To find the biaxial strain in the (001) plane that brings the band gap of BaCu2S2 (I4/mmm) to 0.387 eV (within 0.010 eV), a series of r2SCAN+rVV10 calculations was run in VASP. Prior to the calculations, each structure was relaxed with PBEsol. Only the following settings can be checked: 0, +1, +2 and +3 %.

At 0 %, the starting point, the result is 0.644 eV. Too high at the extreme setting means every candidate left lies on one side of it. The next run uses +1 % and returns 0.592 eV. Since the last step moved toward the target without reaching it, the next run is at +2 %. Result: 0.489 eV. A straight line through the last two runs reaches the target at about +3.0 %. The nearest available setting is +3 %, which gives 0.393 eV. That is within tolerance of the target, so the search stops here.